# Selecting from crystals that contain sodium by minimum direct gap

Among 12 crystals that contain sodium, we look for a minimum direct gap of 5.405 eV, allowing a tolerance of 0.200 eV. The minimum direct gap is computed with HSE06@PBE in GPAW, one candidate at a time. All structures used here were relaxed beforehand with PBE.

Each candidate's mean atomic mass is available beforehand and is shown below.

| candidate | structure | mean atomic mass (u) |
|---|---|---|
| K4NaAgCl6 | Cmmm | 41.7 |
| Na3Sb | P6_3/mmc | 47.7 |
| NaAgO | I4/mmm | 49.0 |
| Na2BiH2I | Pm | 64.0 |
| Na3SrYSe4 | P-43m | 62.4 |
| KNaTe2H2 | Pm | 53.2 |
| KNaBr2F8 | I422 | 31.2 |
| NaInO2 | R-3m | 42.5 |
| KNaTa2O6 | P4/mmm | 52.0 |
| Na7LiB4O10 | P1 | 16.9 |
| RbNaICl | P4mm | 67.7 |
| NaH | rock salt | 12.0 |

Earlier results for crystals that contain sodium show that those with a higher mean atomic mass mostly have a smaller minimum direct gap. This tendency guides the choice among the candidates. The search begins with RbNaICl. Its minimum direct gap is 4.724 eV. The value falls short of the target, so we turn to a lower mean atomic mass and calculate Na3SrYSe4 (62.4 u), which yields 3.394 eV. The result for Na3SrYSe4 moved away from the target, against the rule of thumb, so the mean atomic mass is not all that counts. The search continues. With the result below the target, we continue with K4NaAgCl6, whose mean atomic mass is lower at 41.7 u. It gives 5.161 eV. Since the result is too low, the next candidate should have a lower mean atomic mass. We choose KNaBr2F8, with 31.2 u, and obtain 4.711 eV. Against the expected trend, KNaBr2F8 moves the result away from the target, which shows that the mean atomic mass is not all that counts. We continue the search. Since the result is too low, the next candidate should have a lower mean atomic mass. We choose Na7LiB4O10, with 16.9 u, and obtain 5.436 eV. This crystal matches the target of 5.405 eV within the tolerance and is the one that was looked for.